Adjusting thickness of a film with (010) faces to reach a chosen mean nearest-neighbour distance in CaAg (Cmcm)

Here the thickness of a film with (010) faces is varied until the calculated mean nearest-neighbour distance of CaAg (Cmcm) lies within 0.001 Å of 3.022 Å. All runs use PBE in VASP 6.6.1. Calculations are limited to a fixed set of settings, namely 5.7, 11.4, 17.1 and 22.8 Å.

The initial run is made at 22.8 Å and returns 3.031 Å. With the starting setting at the edge of what is available and its result above the target, the search can only proceed in one direction. It moves to 17.1 Å, where the calculation returns 3.028 Å. Continuing in the same direction, which proved correct but insufficient, the run at 11.4 Å yields 3.022 Å. With this, the target of 3.022 Å is met within the tolerance, and no further runs are needed.

All of these runs are collected in the following table, in the sequence in which they were carried out.

```
thickness (Å),mean nearest-neighbour distance (Å)
22.8,3.031
17.1,3.028
11.4,3.022
```